**Selection from crystals that contain silicon by maximum atomic spin moment**

Among 12 crystals that contain silicon, the aim is a maximum atomic spin moment of 1.5 μB (tolerance 0.1 μB). Candidates are calculated one by one using r2SCAN in GPAW. Before the calculations, each crystal structure was relaxed with PBE.

Below, each candidate is given with its density of states near the Fermi level from prior calculations.

| candidate | DOS within 0.2 eV of the Fermi level (states/eV per atom) |
|---|---|
| CoMoSi (half-Heusler) | 1.021 |
| TiSi2 (fluorite) | 0.701 |
| MnCo2Si (Heusler) | 0.287 |
| LaMn2Si2 (I4/mmm) | 0.610 |
| CaMnSi (P4/nmm) | 0.633 |
| Hf2CoNi3Si4 (C222) | 0.413 |
| YRu3SiSn (P-6m2) | 0.697 |
| ScCo4Si (P-6m2) | 0.661 |
| V6AuSi (Pm-3) | 0.907 |
| Fe2SiGe (P2_1) | 0.775 |
| Ti3Co3Si2Ge (P-62m) | 0.595 |
| NiMoSi (half-Heusler) | 0.417 |

Earlier results for crystals that contain silicon show that a higher density of states near the Fermi level mostly goes with a smaller maximum atomic spin moment, which guides the choice of candidates. We start with CaMnSi, which gives 2.5 μB. The result exceeds the target. We turn to Fe2SiGe, whose density of states near the Fermi level is higher at 0.775 states/eV per atom, and obtain 1.5 μB. No further candidates need to be examined, since this crystal meets the tolerance.